Calculations with PBEsol in Quantum ESPRESSO, made for one candidate at a time, are to find which of 16 crystals that contain potassium has an electronic permittivity of 2.8, within 0.1.

For each candidate the minimum direct gap is already known from earlier work of this kind and appears in the table that follows.

| candidate | structure | minimum direct gap (eV) |
|---|---|---|
| K2Te | antifluorite | 2.253 |
| KIO3 | R3m | 2.140 |
| KBaZrNbO6 | F-43m | 2.297 |
| K2BaS2 | P-3m1 | 2.814 |
| K3BrCl2 | P-3m1 | 4.532 |
| KAlSiO4 | P31c | 4.553 |
| KTlBr2 | P-3m1 | 3.059 |
| KBr | rock salt | 4.364 |
| KBr | P6_3/mmc | 4.218 |
| KSbS2 | C2/c | 1.425 |
| KI | rock salt | 3.890 |
| K2IBr | P4/mmm | 4.042 |
| KBr | zinc blende | 4.374 |
| K2PdCl4 | P4/mmm | 1.518 |
| KClF4 | I4/mcm | 3.508 |
| KBrO3 | P2_1/m | 4.255 |

The choice of candidates rests on earlier results for crystals that contain potassium: in these, a larger minimum direct gap usually comes with a lower electronic permittivity.

1. The calculation for the first candidate, KI, yields 3.0.
2. This is too high, so a crystal with a larger minimum direct gap comes next: K2IBr, with a minimum direct gap of 4.042 eV. It gives 2.8.

With this result the search is complete after two runs, and this crystal is the one sought.